At which pressure does the volume per atom of ScBO3 (R-3c) come to 9.850 Å³, within 0.010 Å³? This is determined below with PET-MAD-S 1.6 in UPET. The settings considered here are restricted to 0, 1.5, 3 and 4.5 GPa.

A first calculation at 0 GPa gives 10.022 Å³.
It is known that pressure lowers the volume per atom. With the current value too high, the calculation was therefore repeated at 3 GPa, which yielded 9.843 Å³.
The target is thus reached within the tolerance, and the search was completed after two runs.
Exactly 9.850 Å³ is estimated, by interpolation between the runs, to lie at about 2.88 GPa.